Calculations with PBEsol in VASP 6.6.1 are used, one candidate at a time, to find which of 12 crystals that contain aluminium has a band gap of 0.69 eV to within 0.06 eV. Listed in the following table is the mean nearest-neighbour distance of each candidate, as obtained in earlier calculations.

| candidate | mean nearest-neighbour distance (Å) |
|---|---|
| Al5GaAs2N4 (P31m) | 1.989 |
| HfAl2Ru3 (P-3m1) | 2.598 |
| AlB2P3 (Imm2) | 2.033 |
| YAlSi2O7 (C2) | 1.705 |
| Al2Ga2SbAs2P (C2) | 2.438 |
| Al6Cu2Ru (Cmcm) | 2.497 |
| InAlN2 (I-42d) | 1.965 |
| Sc5AlGaN7 (Cm) | 2.158 |
| Al3CoPtRh (Immm) | 2.518 |
| AlIn2SbAs2 (I-4m2) | 2.598 |
| AlIn6As3P4 (R3m) | 2.530 |
| Al4GaInP6 (C222) | 2.378 |

For crystals that contain aluminium, earlier results indicate that a larger mean nearest-neighbour distance usually comes with a smaller band gap. The search uses this as a guide.

For Al6Cu2Ru, the first candidate, the band gap comes out as 0.00 eV.

Since the value is too low, a crystal with a smaller mean nearest-neighbour distance is chosen next. This is Al4GaInP6, with 2.378 Å, and it gives 1.48 eV.

The last two results, joined by a straight line, point to a mean nearest-neighbour distance of about 2.442 Å. With 2.438 Å, Al2Ga2SbAs2P comes closest of the remaining candidates. Its result is 0.67 eV.

The tolerance is satisfied, which identifies this crystal as the one the search was looking for.